**Selecting from crystals with the spinel structure by maximum zone-centre phonon frequency without LO shift**

Sought is the one among 10 crystals with the spinel structure whose maximum zone-centre phonon frequency without LO shift equals 268.7 cm⁻¹ within 30.0 cm⁻¹. Each candidate is calculated in turn with PET-OMAD-S using UPET. The table below lists the mean nearest-neighbour distance of each candidate, taken from earlier calculations.

| candidate | mean nearest-neighbour distance (Å) |
|---|---|
| Zr2CuSe4 | 2.4436 |
| Na2MoO4 | 1.9530 |
| ZnAl2Se4 | 2.4749 |
| CaCo2Se4 | 2.4491 |
| Li2MoO4 | 1.8746 |
| K2MoO4 | 2.0407 |
| HgAl2Se4 | 2.5728 |
| MgIr2O4 | 2.0425 |
| CaY2Se4 | 2.7993 |
| Lu2ZnS4 | 2.4284 |

Guiding the choice is a trend seen in earlier results for crystals with the spinel structure: a larger mean nearest-neighbour distance mostly goes with a lower maximum zone-centre phonon frequency without LO shift.

First comes MgIr2O4, whose maximum zone-centre phonon frequency without LO shift comes out as 607.9 cm⁻¹.

For Zr2CuSe4, chosen for its larger mean nearest-neighbour distance of 2.4436 Å after a result that was too high, the calculation gives 255.7 cm⁻¹.

Since the result falls within the tolerance of the target, this crystal is the answer and the search ends.